Of 11 crystals that contain indium, the aim was to identify one with an effective hole mass of 0.278 mₑ, to within 0.040 mₑ. The effective hole mass was obtained with PBE+D3(BJ) in SIESTA 5.4.2, candidate by candidate.

For each candidate, the band gap from earlier calculations is collected in the table below.

```
candidate      structure  band gap (eV)
AlGa4In3Se8         P3m1            0.7
Al2Ga2InSb5         Imm2            0.4
Al3GaIn4Se4S4         Pm            1.2
ZnIn2Te2Se2         Fmm2            0.4
Al3InO6               Cm            2.9
Al2GaInSb2As2       Pmm2            0.3
GaIn3Se4            P3m1            0.4
ZnIn2Se4            Ama2            0.7
Al2GaIn3Se4S2         Cm            1.0
GaInSeS              R3m            0.6
In2BrN               R3m            0.6
```

Earlier results for crystals that contain indium showed that those with a larger band gap mostly had a larger effective hole mass, and this guided the choice of candidates.

Starting with Al2GaInSb2As2, the effective hole mass was found to be 0.084 mₑ. The value fell short of the target, and Al2Ga2InSb5, whose band gap of 0.4 eV was larger, was calculated next. It gave 0.070 mₑ. For Al2Ga2InSb5 the result went the wrong way, which showed that the band gap alone did not determine the outcome. The search was nevertheless continued. Since the result was too low, the next candidate was chosen with a larger band gap. This was GaInSeS (0.6 eV), which gave 0.219 mₑ. The result was too low. A candidate with a larger band gap was therefore chosen, AlGa4In3Se8 at 0.7 eV, and it gave 0.209 mₑ. Contrary to the rule of thumb, AlGa4In3Se8 moved the result away from the target. The band gap evidently did not decide the outcome on its own, and the search went on. As the result lay below the target, Al2GaIn3Se4S2 was taken next for its larger band gap of 1.0 eV, and it gave 0.286 mₑ. The search therefore ended with this crystal, which came within the tolerance of the target.